## Finding the biaxial strain in the (001) plane that gives TiGa3 (I4/mmm) a chosen c-axis product of resistivity and mean free path

The c-axis product of resistivity and mean free path of TiGa3 (I4/mmm) is to be brought to 15.1 ×10⁻¹⁶ Ω m², within 0.1 ×10⁻¹⁶ Ω m², by a suitable choice of biaxial strain in the (001) plane. The calculations use PBEsol in the unnamed code. Runs are possible at -0.5, 0, +0.5 and +1 %, and not at any setting in between.

The first run, at 0 %, gives 15.6 ×10⁻¹⁶ Ω m². With the result too high and only one point so far, a second run at -0.5 % is needed. It yields 15.8 ×10⁻¹⁶ Ω m².

The last two results, joined by a straight line, reach the target at about +1.25 %. A run at +1 %, the nearest setting, gives 15.1 ×10⁻¹⁶ Ω m². Since this falls within the tolerance, the search is complete after three runs.